Tuning the strain normal to the plane of MoN (P6_3/mmc) by biaxial strain in the (10-10) plane

The target is a strain normal to the plane of -1.29 % for MoN (P6_3/mmc), with a tolerance of 0.10 %. The setting varied is biaxial strain in the (10-10) plane, and each point is calculated with PET-OMat-S in UPET 0.3.1. No settings other than -1.6, -0.8, +0.8 and +1.6 % can be run.

The first run, at +0.8 %, gives -0.61 %.

The value so far is too high. Since a crystal that is stretched in a plane usually gets thinner across it, the next run uses +1.6 %, which gives -1.23 %. With the result this close to -1.29 %, within the tolerance, no further runs are needed. The search took two runs.